The lattice parameter a of Pd4SiGe (P-6m2) depends on the pressure, and PBE runs in VASP are used to find where it reaches 4.225 Å, within 0.001 Å. Runs are available only at the following settings: 0, 1.5, 3, 4.5 and 6 GPa.

The first run, at 1.5 GPa, gives 4.247 Å. The current value is too high. Since pressure usually shortens the lattice parameters, the next run uses 3 GPa, which gives 4.239 Å. Drawing a straight line through the last two results puts the target near 5.6 GPa. The next run uses 6 GPa and gives 4.225 Å. The result matches the target 4.225 Å within the tolerance, so no further runs are needed.